The task is to find which of 10 crystals of three elements has an effective hole mass of 2.5 mₑ, within 0.1 mₑ. We calculate the effective hole mass one candidate at a time with rev-vdW-DF2 in Quantum ESPRESSO. Earlier calculations supply the band gap for every candidate. The table collects these values.

<table>
<tr><th>candidate</th><th>structure</th><th>band gap (eV)</th></tr>
<tr><td>B2SeC</td><td>R3m</td><td>0.604</td></tr>
<tr><td>SrSnF4</td><td>P4/nmm</td><td>3.534</td></tr>
<tr><td>SiSbTe3</td><td>R-3</td><td>0.371</td></tr>
<tr><td>CrWSe4</td><td>P-6m2</td><td>0.325</td></tr>
<tr><td>Y2Ge2Te5</td><td>P-3m1</td><td>0.923</td></tr>
<tr><td>GePbO2</td><td>Pc</td><td>1.590</td></tr>
<tr><td>SnBi4Te7</td><td>P-3m1</td><td>0.315</td></tr>
<tr><td>CaPbF4</td><td>P4/nmm</td><td>4.170</td></tr>
<tr><td>GaInSe2</td><td>P3m1</td><td>0.297</td></tr>
<tr><td>Ge4Se3S</td><td>Pmc2_1</td><td>0.767</td></tr>
</table>

For crystals of three elements, earlier results link a larger band gap to a larger effective hole mass in most cases, and the search follows this trend.

The first calculation, for Y2Ge2Te5, returns an effective hole mass of 0.6 mₑ. The value undershoots, so we select SrSnF4, whose band gap of 3.534 eV is larger. This gives 2.3 mₑ. Fitting a straight line to the last two points gives a band gap of roughly 3.841 eV. Of the remaining crystals, CaPbF4 comes closest at 4.170 eV. It yields 2.8 mₑ. After three runs, the search stops with no hit. The rule that guides it points to a band gap from 3.534 eV to 4.170 eV, and the remaining candidates all lie outside that window. SrSnF4 comes closest, with 2.3 mₑ.